To find the thickness of a film with (110) faces that brings the band gap of MgSiAs2 (I-42d) to 1.17 eV within 0.02 eV, runs with r2SCAN in VASP are made at several settings. All structures had first been relaxed with PBEsol. Runs could be performed at 6.3, 8.4, 10.5 and 12.6 Å and at no other settings.

The first run, at 8.4 Å, gives 1.09 eV.
The value falls short of the target, and with only one run the direction is unknown. A second run at 12.6 Å gives 1.18 eV.
That result is within the tolerance, and no further runs were needed.